Among 11 crystals that contain tin, I looked for one with a shear modulus of 24.66 GPa to within 2.00 GPa, running MACE-MPA-0 in MACE on one candidate after the other. Here is the formation energy of each candidate, taken from earlier calculations:

\begin{tabular}{lr}
\hline
candidate & formation energy (eV/atom) \\
\hline
CdSnS3 (R-3) & -0.41 \\
Ba2SrZrSn2O9 (P3m1) & -2.69 \\
BaSr2Ti2SnO9 (P3m1) & -2.95 \\
Mn3Ga2Co6Sn (P-3m1) & -0.20 \\
BaAl2SnO6 (P4/mmm) & -2.37 \\
Sr3Nb2SnO9 (P4/mmm) & -2.72 \\
CoNi2Cu3Sn2 (Pm) & -0.02 \\
Sr2SnPbO6 (P4/mmm) & -2.04 \\
Ge4SnPb (P2\_1) & 0.10 \\
Ti2SnCN2 (P3m1) & -0.59 \\
Hf3Sn3O2 (P-62m) & -1.41 \\
\hline
\end{tabular}

Earlier results for crystals that contain tin show that those with a higher formation energy mostly have a lower shear modulus. That guides the choice of the next candidate.

For Sr2SnPbO6, the first candidate, the result is 70.55 GPa. Too high. The next candidate is CoNi2Cu3Sn2, whose formation energy is higher at -0.02 eV/atom, and it gives 44.30 GPa. To bring the value down, the next candidate has a higher formation energy: Ge4SnPb (0.10 eV/atom). The result is 24.06 GPa. That matches the target within the tolerance, so the search stops with this crystal.